**How the mean nearest-neighbour distance of Si3Ge3Sn4 (Imm2) responds to biaxial strain in the (001) plane**

The aim is to find the biaxial strain in the (001) plane at which the mean nearest-neighbour distance of Si3Ge3Sn4 (Imm2) reaches 2.4781 Å, within 0.0020 Å. Calculations with LDA in CP2K answer this. Runs were possible only at the settings -4.5, -3, -1.5 and 0 %.

The starting point is 0 %. It gives 2.5079 Å. The value obtained so far is too high. Since stretching a crystal usually moves its atoms apart, the search moves to -1.5 %. This run gives 2.4924 Å. Fitting a straight line to the last two runs points to about -2.9 %. We take -3 % as the nearest option. The result is 2.4774 Å. The result is within the tolerance. No further runs are needed.